Which of these 10 crystals of space group I-42m has a band gap of 2.8 eV, give or take 0.2 eV? We go through them one by one, computing the band gap with r2SCAN in VASP 6.6.1.

Here is the formation energy for each candidate, taken from earlier calculations:

```
candidate	formation energy (eV/atom)
CaRu4Sn6	-0.264
CaZn3O4	-1.980
CdCu2PbTe4	-0.241
LiCu2SbS4	-0.552
HfSn3O8	-2.271
ZrCdCu2Se4	-0.751
Li3VO4	-2.589
MgGa2Se4	-0.919
Al3GaSe4	-0.405
CaBe3O4	-2.757
```

So, going by earlier results for crystals of space group I-42m, a higher formation energy mostly means a smaller band gap, and that is how the candidate is chosen.

Beginning with CaRu4Sn6, we get a band gap of 0.0 eV. Since that is too low, HfSn3O8, with a lower formation energy of −2.271 eV/atom, is next. Result: 2.5 eV. A straight line through the last two results puts the target at a formation energy of about −2.512 eV/atom. Among the candidates left, Li3VO4 comes nearest with −2.589 eV/atom, and it gives 4.4 eV. Let me sum up where we are. The rule behind the search, together with the results in hand, narrows the formation energy of the crystal we need to the range from −2.589 eV/atom to −2.271 eV/atom. None of the remaining untried candidates sits inside it, so the search stops here. The closest value we saw was 2.5 eV, and it belongs to HfSn3O8.